## Hf3W4Si5 (Cm): solving for the biaxial strain in the (001) plane that yields a given volume per atom

Goal of this workflow: a volume per atom of 16.197 Å³ (within 0.030 Å³) for Hf3W4Si5 (Cm), reached by adjusting the biaxial strain in the (001) plane. Each run is a PET-OMAD-S calculation in UPET. The set of settings that can be run is fixed to -1.5, -0.75, 0, +0.75 and +1.5 %.

Running at 0 % first, we obtain 16.305 Å³. The current result is too high. It is known that stretching a crystal usually gives it more volume, so the search continues with -0.75 %. This gives 16.177 Å³. This meets the target within the tolerance. The search took two runs in total.